At which share of Al replaced by In does Al4Sb3As (P-43m) have a density of 4.3 g/cm³, within 0.1 g/cm³? To find out, we run PET-OMAD-S+D3(BJ) calculations in UPET 0.3.1 at several settings. Here the available settings are 0, 25, 50, 75 and 100 %, and results exist for no others.

We begin at 100 % and obtain 5.9 g/cm³. We started at one end of the available settings, and the value there is too high. Only the settings on the opposite side can help, so the next run uses 50 % and yields 5.2 g/cm³. We are closer but not yet there, so the next run goes further, to 25 %, and gives 4.8 g/cm³. The value moved the right way but not far enough. A run further on, at 0 %, gives 4.3 g/cm³. The result agrees with 4.3 g/cm³ to within the tolerance, and no further runs are needed.